A target density among crystals that contain carbon

The search covers 9 crystals that contain carbon. Target: a density of 8.16 g/cm³, within 0.40 g/cm³. Each candidate is calculated in turn, with MACE-MPA-0 in MACE. For every candidate, the mean atomic mass is already known:

```
candidate	mean atomic mass (u)
Ca6SiCO2 (Fm-3m)	31
HfCr5CN5 (P3m1)	43
Ta4BC (I422)	124
HfNb3C2N2 (P-6m2)	64
Si3GeC2S2O2 (P1)	28
V2WC3 (I4/mmm)	54
ZrHfCN (Pmm2)	74
WMo2C3 (P-6m2)	69
Lu2CoIrC2 (Pmmm)	104
```

Earlier results for crystals that contain carbon show a trend. Those with a higher mean atomic mass mostly have a higher density. This guides the choice.

The search starts with HfNb3C2N2. The result is 9.33 g/cm³. The result exceeds the target. So the search moves to a lower mean atomic mass, picking V2WC3 (54 u). The result is 9.32 g/cm³. The result is too high. Next is HfCr5CN5, with a lower mean atomic mass (43 u). It gives 8.06 g/cm³. This crystal meets the target of 8.16 g/cm³. The search stops.